**Crystals that contain titanium: selection by maximum zone-centre phonon frequency without LO shift**

Which of 11 crystals that contain titanium has a maximum zone-centre phonon frequency without LO shift of 294.6 cm⁻¹, within 20.0 cm⁻¹? Candidates are run in turn with r2SCAN in the unnamed code.

The candidates and their volumes per atom, as obtained in earlier calculations, are listed here.

```
candidate,volume per atom (Å³)
TiAl3 (I4/mmm),15.5
TiTaW2 (P4/mmm),16.4
TiZnO3 (Pna2_1),10.0
TiZn2PbO6 (R3),11.2
TiZnF6 (R-3),12.9
ScTiN2 (R-3m),10.3
Zr2TiNbN4 (P4/mmm),11.2
TiCrO3 (R3c),10.1
TiAlAg2 (P4/mmm),16.6
TiSi2 (Immm),13.9
Ba2HfTiSe6 (Fm-3m),27.1
```

Guiding rule, from earlier results for crystals that contain titanium: the volume per atom and the maximum zone-centre phonon frequency without LO shift mostly move in opposite directions, so a larger volume per atom points to a lower maximum zone-centre phonon frequency without LO shift.

1. First candidate: TiZnF6. Calculated maximum zone-centre phonon frequency without LO shift: 655.8 cm⁻¹.
2. This is too high, so a crystal with a larger volume per atom is next: TiTaW2, with 16.4 Å³. It gives 268.4 cm⁻¹.
3. Below target. The next candidate, TiAl3, has a smaller volume per atom of 15.5 Å³ and returns 360.9 cm⁻¹.

Search stopped. Judging by the results and the rule that guided the search, the volume per atom of the wanted crystal should lie between 15.5 Å³ and 16.4 Å³. None of the candidates left untried has a volume per atom in that range. The closest result came from TiTaW2, at 268.4 cm⁻¹. In total, three runs were made.